The target is an electron affinity of 3.357 eV, within 0.080 eV. The candidates are 10 films with (10-10) faces. One candidate at a time is calculated with HSE06@PBE in GPAW. These calculations start from structures relaxed with PBEsol. Earlier calculations give the band gap of each candidate. The table lists these values.

| candidate | crystal structure | film | band gap (eV) |
|---|---|---|---|
| LiGaS2(10-10) | P-3m1 | 18.3 Å | 2.237 |
| SiO2(10-10) | P3_221 | 11.4 Å | 4.499 |
| Zn3Te2Se(10-10) | – | 11 Å, Se at the surface | 2.421 |
| MgTe(10-10) | P6_3mc | 3.9 Å | 3.643 |
| LiIO3(10-10) | P6_3 | 4.7 Å | 5.887 |
| ZnO(10-10) | wurtzite | 14.0 Å | 2.515 |
| Pb6SeS5(10-10) | P-3m1 | 7.3 Å | 1.497 |
| CdSe(10-10) | wurtzite | 18.7 Å | 1.750 |
| Ga2InN3(10-10) | – | 8 Å, In at the surface | 1.281 |
| AlN(10-10) | – | 8 Å, Al at the surface | 3.834 |

The choice of candidate follows a rule for films with (10-10) faces. In earlier results, a larger band gap mostly came with a smaller electron affinity.

For ZnO(10-10), the first candidate, the electron affinity is 4.803 eV. The target is lower. Hence SiO2(10-10) is tried, whose band gap is larger at 4.499 eV. Its value is 4.225 eV. The value is too high. The search moves to a larger band gap. For LiIO3(10-10), with 5.887 eV, the result is 1.472 eV. No match was found. For the wanted crystal, the band gap should lie between 4.499 eV and 5.887 eV. This follows from the results so far and from the rule that guided the search. No candidate left untried falls between these values. The result nearest to this range was that of SiO2(10-10), at 4.225 eV.